**Finding the right pressure for a target lattice parameter a in SnTe (rock salt)**

At which pressure does the lattice parameter a of SnTe (rock salt) come to 6.262 Å, within 0.010 Å? I tried to answer this with PBE calculations in GPAW 26.7.0. I could only run the calculations at 0, 1.5, 3 and 6 GPa, so the answer has to come from those settings.

I began with 0 GPa, which gives 6.394 Å. So far the value was too high. It is well established that pressure usually shortens the lattice parameters, so the next setting to try was 3 GPa, and it gave 6.259 Å. This is within the tolerance, so the search is over.